**Finding a match for a given work function in films with (100) faces that contain oxygen**

Task: find which of 11 films with (100) faces that contain oxygen has a work function of 5.855 eV, within 0.100 eV. The work function is calculated for one candidate at a time, with r2SCAN in VASP 6.6.1. Mean nearest-neighbour distance for each candidate, known from earlier calculations:

| candidate | crystal structure | film | mean nearest-neighbour distance (Å) |
|---|---|---|---|
| CuBiSeO(100) | P4/nmm | 5.8 Å | 2.2974 |
| LaInO(100) | P4/nmm | 8.1 Å | 2.5356 |
| HfNbO4(100) | P-42_1m | 4.8 Å | 1.9060 |
| TiNbO4(100) | I-4m2 | 7.8 Å | 1.8901 |
| TiWO4(100) | Pmn2_1 | 8.5 Å | 1.8837 |
| TiRuO4(100) | P-42_1m | 9.3 Å | 1.8666 |
| RuWO4(100) | Cmmm | 13.5 Å | 1.9190 |
| VO2(100) | P4_2/mnm | 11.3 Å | 1.8487 |
| MgZnCdO3(100) | P2_1/m | 16.4 Å | 2.1030 |
| CrO2(100) | P4_2/mnm | 11.0 Å | 1.8546 |
| ZrHfO4(100) | Cmmm | 3.4 Å | 2.0458 |

The choice follows a trend seen in earlier results. For films with (100) faces that contain oxygen, those with a larger mean nearest-neighbour distance mostly have a smaller work function. VO2(100) is calculated first and gives 5.980 eV. The result is above target. We move to a larger mean nearest-neighbour distance and pick TiRuO4(100) (1.8666 Å). Result: 6.479 eV. TiRuO4(100) breaks the rule of thumb. Its result is further from the target, so the mean nearest-neighbour distance alone is not enough. The search continues. Since the value is too high, RuWO4(100) is tried next, having a larger mean nearest-neighbour distance of 1.9190 Å. It yields 5.852 eV. This is the crystal that was looked for. The search ends after three runs.